Screening crystals of three elements for a chosen volume per atom

In this exercise, the volume per atom of 9 crystals of three elements is calculated candidate by candidate with MACE-MPA-0+D3(BJ) in MACE, until one is found at 20.622 Å³ within 0.600 Å³.

The mean atomic mass of each candidate is already known and is listed below.

```
candidate           mean atomic mass (u)
ZrSiC2 (R3m)                       35.83
MgGe3O7 (C2)                       32.20
InCuBr4 (C2/m)                     83.00
In2SeS (P-6m2)                     85.17
ZnCu2O4 (I4_1/amd)                 36.64
NbGaO4 (C2/m)                      37.77
CaTiO3 (R-3)                       27.19
ZrZnO3 (R3c)                       40.92
GeSnS4 (I4_1/a)                    53.26
```

Earlier results for crystals of three elements show that those with a higher mean atomic mass mostly have a larger volume per atom as well. This guides the choice of the next candidate. For ZnCu2O4, the first candidate, the volume per atom is found to be 11.306 Å³. Since the value is too low, the next candidate should have a higher mean atomic mass. We choose InCuBr4 (83.00 u), which gives 26.508 Å³. The value lies above the target, which points to a crystal with a lower mean atomic mass. For GeSnS4, with 53.26 u, the result is 23.605 Å³. As the result is too high, we proceed to ZrZnO3, whose mean atomic mass of 40.92 u is lower. The calculation gives 11.974 Å³. Let us summarize the search. Following its rule and the results gathered, one expects the desired crystal to have a mean atomic mass no lower than 40.92 u and no higher than 53.26 u. Inspection of the remaining candidates shows that none has a mean atomic mass in this interval, so the search yields no crystal. For comparison, GeSnS4 gave the closest value, 23.605 Å³, over the four runs carried out.